## Finding a chosen minimum direct gap among crystals that contain tellurium

Which of 11 crystals that contain tellurium has a minimum direct gap of 2.63 eV, within 0.05 eV? The minimum direct gap is calculated for one candidate at a time. The calculations use PBE0@PBE in GPAW 26.7.0. The structures came from an earlier relaxation. That relaxation used PBE. The table below shows the known mean atomic mass of each candidate.

| candidate | structure | mean atomic mass (u) |
|---|---|---|
| Zn4HgTe5 | Imm2 | 110.01 |
| MgHgTeSe | R3m | 107.87 |
| Sr2TeO | R-3m | 79.71 |
| YTeF | P4/nmm | 78.50 |
| Mg3TeSeS | P3m1 | 51.92 |
| Zn2TeS | P-4m2 | 72.60 |
| Na2TeO4 | Fddd | 33.94 |
| Ge2SnTe2S | Cm | 91.87 |
| Pb3TeSeS | Imm2 | 143.37 |
| MgZnCd2Te4 | Cm | 103.11 |
| Mg2TeS | P4/mmm | 52.07 |

Among crystals that contain tellurium, a higher mean atomic mass mostly goes with a smaller minimum direct gap. Earlier results show this. We use it to pick the next candidate.

1. First comes Na2TeO4. Its result is 4.88 eV.
2. The value is too high. The next crystal, MgHgTeSe, has a higher mean atomic mass: 107.87 u. It gives 1.52 eV.
3. A linear estimate from the last two results gives a mean atomic mass of about 83.45 u. Sr2TeO is nearest among those left. Its mean atomic mass is 79.71 u, and it gives 2.48 eV.
4. Draw a straight line through the last two results. It reaches the target near a mean atomic mass of 75.31 u. The closest remaining candidate is Zn2TeS, with 72.60 u. Its result is 2.46 eV.
5. Against the rule of thumb, Zn2TeS moved the result away from the target. The mean atomic mass is not the only factor. The search continues. Being below the target, this result points to a crystal with a lower mean atomic mass. Mg2TeS, whose mean atomic mass is 52.07 u, gives 2.65 eV.

This crystal meets the target of 2.63 eV. The search is complete.